Strain along [111] under uniaxial stress as a means of adjusting the c-axis Drude plasma energy of TiN (rock salt)

We searched for the strain along [111] under uniaxial stress at which the c-axis Drude plasma energy of TiN (rock salt) equals 7.33 eV to within 0.02 eV. All runs used RPBE as implemented in VASP. Only the settings -2, -1, +1 and +2 % can be computed.

The starting point was −2 %, which gave 7.68 eV.

The search began at an extreme setting. That run gave a value above the target. All remaining candidates therefore lie on one side. The next run, at −1 %, gives 7.58 eV.

Since the last step moved toward the target without reaching it, we went on to +1 %. This gave 7.34 eV.

This lies within the tolerance of the target value. No further runs are needed.